The aim is to find the pressure at which TlBiS2 (R-3m) has a density of 7.59 g/cm³, to within 0.03 g/cm³. Each trial setting is calculated with r2SCAN using GPAW. Runs are available at 0, 1, 2 and 4 GPa and at no other settings.

Starting at 0 GPa, we get a result of 7.28 g/cm³. The value obtained so far is too low. Since pressure raises the density, the next run uses 2 GPa, which gives 7.58 g/cm³. That is within the tolerance, and the search stops here, after two runs in total.